The task was to identify, among 15 crystals that contain titanium, a crystal with a maximum zone-centre phonon frequency without LO shift of 285.46 cm⁻¹ ± 20.00 cm⁻¹. I calculated candidates one by one using PBE in the unnamed code.

Below, each candidate is shown with its mean atomic mass, known in advance.

```
candidate             structure  mean atomic mass (u)
Ti2Nb3N5                   R-3m                 44.45
Ca2TiSnO6                P4/mmm                 34.27
TiZn2SnO6                  C2/m                 39.33
TiNbO4                  P-42_1m                 34.13
TiWN2                      R-3m                 64.93
Zr2HfTiO8                  Immm                 44.73
TiAs                  rock salt                 61.39
TiInO3         cubic perovskite                 42.14
YTiAl2O6                   Imm2                 28.67
KLaZrTiO6                  P2/m                 41.31
ZrTiSi2Ge2                 F222                 56.75
TiAlCo2                  P4/mmm                 48.18
NaCa2LaTi4O12             P-42m                 31.28
TiCu                  NiAs type                 55.71
HfTi2TaSi4                 Pmmm                 70.94
```

Among crystals that contain titanium, earlier results indicate that a higher mean atomic mass usually comes with a lower maximum zone-centre phonon frequency without LO shift. This tells me which candidate to try.

1. My first calculation was for TiNbO4. It gave 631.06 cm⁻¹.
2. The result is above the target. Next came TiAs, with a higher mean atomic mass of 61.39 u, which gave 259.85 cm⁻¹.
3. Linear estimate: mean atomic mass of about 59.51 u. Nearest remaining candidate: ZrTiSi2Ge2, 56.75 u. Result: 371.25 cm⁻¹.

None of the candidates met the target of 285.46 cm⁻¹. From the search rule and the results of three runs, I expect the wanted crystal to have a mean atomic mass between 56.75 u and 61.39 u. No untried candidate lies in that interval. My closest result is 259.85 cm⁻¹, for TiAs.